Maximum zone-centre phonon frequency without LO shift of Al3As2P (Imm2) as a function of strain along [010] under uniaxial stress

This section searches for the strain along [010] under uniaxial stress that gives Al3As2P (Imm2) a maximum zone-centre phonon frequency without LO shift of 413 cm⁻¹, with a tolerance of 1 cm⁻¹. All runs use PBEsol, as implemented in the unnamed plane-wave code. Calculations are available only at -2, -1, 0, +1 and +2 %.

A first calculation at -1 % gives 421 cm⁻¹. This lies above the target, and the direction is not yet known. The second run, at 0 %, gives 417 cm⁻¹. The last two runs, joined by a straight line, point to about +1.0 %. At +1 %, the nearest available setting, the result is 413 cm⁻¹. This run is within the tolerance, and the search concludes after three runs.

Each run described above appears in the table below, in the order in which it was made.

\begin{tabular}{lr}
\hline
strain (\%) & max. phonon at Γ, no LO shift (cm⁻¹) \\
\hline
-1 & 421 \\
0 & 417 \\
1 & 413 \\
\hline
\end{tabular}